This section seeks the pressure at which SiGeN2F2 (Cmmm) attains a change in volume per atom of -4.899 %, to within 0.200 %, using PBE+D3(BJ) as implemented in GPAW. Calculations are available only at 1.5, 3, 4.5 and 6 GPa, so the answer can be given only in terms of these settings.

The first run, at 4.5 GPa, gives -4.378 %. The value lies above the target, but one run alone cannot show which way to go, and a second run at 1.5 GPa therefore follows. It gives -1.803 %. This moved the value away from the target, and the search therefore turns to the other side, at 6 GPa, which yields -5.390 %. At this point the search stops without success. The results for 4.5 GPa and 6 GPa enclose the target of -4.899 %, yet these neighbouring settings both miss the tolerance. Of the two, 6 GPa comes closest with -5.390 %, and a linear estimate between them puts the target at approximately 5.3 GPa.